The density of CoPd2RuSi8 (P4mm) as a function of biaxial strain in the (001) plane

At which biaxial strain in the (001) plane does the density of CoPd2RuSi8 (P4mm) come to 5.439 g/cm³, within 0.007 g/cm³? We answer this with PET-OMat-S calculations in UPET. Runs are available at -3, -1.5, 0, +1.5 and +3 % and at no other setting.

At +1.5 %, the first calculation yields 5.458 g/cm³. It is known that stretching a crystal usually lowers its density. As the present result is too high, the search continues with +3 % and finds 5.437 g/cm³. That meets the target of 5.439 g/cm³ within the tolerance, and the search stops after two runs.